# Finding a target elastic constant C44 among crystals of space group P-4m2 that contain sulfur

Which of 12 crystals of space group P-4m2 that contain sulfur has an elastic constant C44 of 18 GPa, within 1 GPa? We calculate the elastic constant C44 with MACE-MPA-0 in MACE, one candidate at a time. From earlier calculations, the mean nearest-neighbour distance of each candidate is known:

| candidate | mean nearest-neighbour distance (Å) |
|---|---|
| Cd2SeS | 2.62 |
| ZnBeS2 | 2.19 |
| Al3CuP2S2 | 2.34 |
| TiNbS4 | 2.53 |
| ZnHgTeS | 2.57 |
| MgZnS2 | 2.40 |
| CdHgTeS | 2.69 |
| Mg2SeS | 2.53 |
| TlCuS2 | 2.40 |
| Ga3CuP2S2 | 2.35 |
| Zn2SeS | 2.40 |
| MgHgS2 | 2.51 |

For crystals of space group P-4m2 that contain sulfur, a larger mean nearest-neighbour distance mostly means a lower elastic constant C44. We use this to choose the next candidate. We calculate Mg2SeS first. It gives 27 GPa. Too high. We move to a larger mean nearest-neighbour distance and pick Cd2SeS, whose mean nearest-neighbour distance is 2.62 Å. This gives 21 GPa. A straight line through the last two results reaches the target at a mean nearest-neighbour distance near 2.67 Å. The closest candidate still left is CdHgTeS (2.69 Å), which gives 18 GPa. The result is within the tolerance of the target. We have found the crystal.